This search looks for the pressure at which the density of NbMoTe2Se2 (P-6m2) equals 8.036 g/cm³ within 0.030 g/cm³. Each run is a PBE+D3(BJ) calculation in VASP. The workflow only runs at a fixed set of settings, so I can choose among 0, 1.5, 3 and 4.5 GPa and no other values.

At 0 GPa, the first calculation yields 7.441 g/cm³. So far the result has been too low. Pressure raises the density, which is why I chose 3 GPa for the next run. The result was 7.878 g/cm³. A linear estimate from the last two runs puts the target near 4.1 GPa, so I run at 4.5 GPa, the closest setting available. It gives 8.054 g/cm³. The search is complete after three runs, as the result falls within the tolerance.